The task was to determine at which pressure CaCN2 (R-3m) has an elastic constant C12 of 63.1 GPa to within 2.0 GPa. I answered it with PBEsol runs in Quantum ESPRESSO 7.5. The available settings are limited to 0, 2, 4, 6 and 8 GPa, and I have no runs at any other value.

I started at 4 GPa and obtained 54.0 GPa. With the value too low and only one run done, I chose 6 GPa as a probe. It gave 62.0 GPa. The result lies within the tolerance of the target, so no further runs are needed.